### Finding a crystal with a given density among crystals of two elements

Among 12 crystals of two elements, I searched for one whose density is 5.47 g/cm³ to within 0.30 g/cm³. Each candidate was calculated separately with r2SCAN in the unnamed plane-wave code.

Below, each candidate is shown with its mean atomic mass, known in advance.

| candidate | mean atomic mass (u) |
|---|---|
| KCl (rock salt) | 37.27 |
| HfO2 (I4/m) | 70.16 |
| CdTe (NiAs type) | 120.00 |
| Si2S (P6_3/mmc) | 29.41 |
| GdN (I4mm) | 85.63 |
| Al3Cu2 (C2/m) | 41.61 |
| HfO2 (Pa-3) | 70.16 |
| SnO2 (I4/m) | 50.24 |
| CuRu (CsCl type) | 82.31 |
| TiAl (WC type) | 37.42 |
| BN (P-6m2) | 12.41 |
| MoSe (zinc blende) | 87.46 |

I guide the choice by a trend seen in earlier results for crystals of two elements: those with a higher mean atomic mass mostly have a higher density.

Starting candidate: Al3Cu2, result 4.75 g/cm³. Since the value falls short of the target, I took SnO2, whose mean atomic mass is higher at 50.24 u. The result was 5.53 g/cm³. With this result inside the tolerance, I have found the crystal, after two runs.